# Which of the crystals that contain indium has the elastic constant C12 we want

We have 13 crystals that contain indium and want one whose elastic constant C12 is 145 GPa, give or take 5 GPa. We calculate the elastic constant C12 for one candidate after another with PBE in VASP 6.6.1. The table below collects the mean nearest-neighbour distance of each candidate, as earlier calculations give it.

| candidate | mean nearest-neighbour distance (Å) |
|---|---|
| In2Cd2O5 (P6_3/mmc) | 2.189 |
| YAlIn2N4 (P3m1) | 2.085 |
| InAlN2 (P3m1) | 1.992 |
| ZnAlInS4 (R3m) | 2.407 |
| Sc3InN4 (P4/mmm) | 2.246 |
| Al3GaIn2As6 (P3m1) | 2.515 |
| AlInO3 (R3c) | 1.951 |
| Al2GaInN4 (P-4m2) | 1.956 |
| Li5InP (P4/mmm) | 2.621 |
| AlGaIn2As4 (P-4m2) | 2.547 |
| ScGa2InO6 (R3) | 2.027 |
| InNi4Sb (P-6m2) | 2.532 |
| AlGaInSb3 (P3m1) | 2.722 |

Among crystals that contain indium, a larger mean nearest-neighbour distance mostly goes with a lower elastic constant C12, judging by earlier results. That guides our choice here.

1. Our first calculation, for In2Cd2O5, gives an elastic constant C12 of 117 GPa.
2. That is too low, so we pick a crystal with a smaller mean nearest-neighbour distance: ScGa2InO6, at 2.027 Å, which gives 148 GPa.

This crystal meets 145 GPa, and we need to look no further.